This section finds the strain along [0001] under uniaxial stress at which Mn6PdIr (P-6m2) has a volume per atom of 11.688 Å³, within 0.009 Å³. The runs use PBE in VASP. The calculations cover only the settings -1.6, -0.8, 0, +0.8 and +1.6 %.

The first setting is 0 %. It gives 11.778 Å³.

The next run uses −0.8 % and gives 11.732 Å³. This choice follows from the last result, which was too high, and from the fact that stretching a crystal usually gives it more volume.

A linear estimate from the last two runs puts the target near −1.57 %. The closest available setting is −1.6 %, which gives 11.690 Å³.

This meets the target of 11.688 Å³ within the tolerance. The search is complete.